Using PET-OMAD-S+D3(BJ) in UPET, candidates from 9 crystals of space group I-4m2 are calculated one after another to find a maximum zone-centre phonon frequency without LO shift of 686 cm⁻¹, within 10 cm⁻¹. From earlier calculations, the mean nearest-neighbour distances of the candidates are as follows.

\begin{tabular}{lr}
\hline
candidate & mean nearest-neighbour distance (Å) \\
\hline
Ga4InSb3As2 & 2.5412 \\
Al2BSb2As & 2.3780 \\
Al2GaSb2As & 2.5395 \\
Zn5Te3Se2 & 2.5013 \\
Ga4InSb5 & 2.6351 \\
MgZn2SeS2 & 2.3496 \\
Ga4InN5 & 1.9620 \\
Al5SbAs2P2 & 2.4189 \\
SnBiSbSe4 & 2.8291 \\
\hline
\end{tabular}

In earlier results for crystals of space group I-4m2, the maximum zone-centre phonon frequency without LO shift is mostly lower where the mean nearest-neighbour distance is larger. This is used to choose the next candidate.

The first candidate is SnBiSbSe4, with a maximum zone-centre phonon frequency without LO shift of 160 cm⁻¹. With the result too low, MgZn2SeS2 is chosen for its smaller mean nearest-neighbour distance of 2.3496 Å. It yields 376 cm⁻¹. Since the result is below the target, the next candidate has a smaller mean nearest-neighbour distance. The choice is Ga4InN5 (1.9620 Å), which gives 685 cm⁻¹. This crystal is the one the search was looking for, found after three runs.